This section searches 14 crystals that contain antimony for one with a minimum direct gap of 3.025 eV within 0.060 eV. Each candidate's minimum direct gap is calculated in turn with LDA, using SIESTA 5.4.2.

Earlier calculations give the following values of volume per atom for the candidates.

```
candidate	structure	volume per atom (Å³)
GeSb2Te3Se	R3m	28.61
TaSbO5	I4mm	18.32
Sb2S3	Pnma	22.96
GaBSbP	P3m1	18.78
InBi2SbSe6	R3m	26.59
NaLi5Sb2	P3m1	20.02
BSb	zinc blende	17.77
Al4SbAsP2	Cm	22.76
InAlSb2	P3m1	31.26
ZnSb	Pbca	22.86
Ti4CoIr3Sb4	P-43m	18.03
NaMgSb	P4/nmm	25.97
AlGa2Sb3	Imm2	28.38
NaSbN2	R-3m	12.49
```

For crystals that contain antimony, previous results indicate that the minimum direct gap is mostly smaller where the volume per atom is larger, and the search makes use of this.

The search starts with ZnSb, which gives 0.499 eV. This is too low, so a crystal with a smaller volume per atom comes next: BSb, whose volume per atom is 17.77 Å³. It gives 3.049 eV. This meets the target of 3.025 eV to within tolerance, and the search among the crystals ends.